To identify which of 12 crystals that contain carbon reaches a density of 11.566 g/cm³ within 0.300 g/cm³, the density is calculated candidate by candidate with PBEsol as implemented in GPAW.

Each candidate's mean atomic mass, already known, is given in the table below.

| candidate | structure | mean atomic mass (u) |
|---|---|---|
| TaMoC2 | Pmm2 | 75 |
| SiSn3C2 | Cm | 68 |
| TaNbC2 | P-3m1 | 74 |
| ZrTa3C4 | Pm-3m | 85 |
| NbVCN | P-6m2 | 42 |
| Ta5Ge3PbC3 | P3m1 | 114 |
| TaSi3C4 | Pm | 39 |
| Hf2HC | R-3m | 92 |
| Ge3Pb4C | Amm2 | 132 |
| Al6C5 | C2/m | 20 |
| Ti2TaAlC2 | P6_3/mmc | 55 |
| TaSi4Ge4C | Cm | 60 |

Among crystals that contain carbon, a higher mean atomic mass has been found in earlier results to go mostly with a higher density, and the selection was guided accordingly.

Calculation of Hf2HC as the first candidate yields 12.790 g/cm³. To lower the result, a crystal with a lower mean atomic mass is selected: ZrTa3C4 (85 u). Its calculation yields 12.500 g/cm³. The last two results, joined by a straight line, indicate a mean atomic mass of approximately 62 u. The candidate closest to this, TaSi4Ge4C (60 u), gives 5.232 g/cm³. From a straight line through the last two points, the target is expected near a mean atomic mass of 82 u. Among those remaining, TaMoC2 (75 u) is nearest, and its calculation gives 11.638 g/cm³. This crystal is therefore the one that was sought, and the search was concluded after four runs.